## Setting the density of Hf4Al2CN (P-3m1) through the biaxial strain in the (0001) plane

For Hf4Al2CN (P-3m1), the aim is to find the biaxial strain in the (0001) plane at which the density becomes 10.365 g/cm³, within 0.009 g/cm³. This was done with PBEsol, using VASP. I should say that runs are possible at 0, +0.5, +1 and +1.5 % and at nothing in between.

Starting at 0 %, the result was 10.431 g/cm³. Up to now the value is too high. It is known that stretching a crystal usually lowers its density. Following that, the search moves on to +1 %, where the result is 10.307 g/cm³.

Drawing a straight line through the last two results puts the target at roughly +0.53 %. The closest setting I could use was +0.5 %, and it gave 10.370 g/cm³. That meets the target within the tolerance, so there was no need to go further. In all, the search used three runs.

The runs described so far are listed below in the order they were made.

```
strain (%),density (g/cm³)
0,10.431
1,10.307
0.5,10.370
```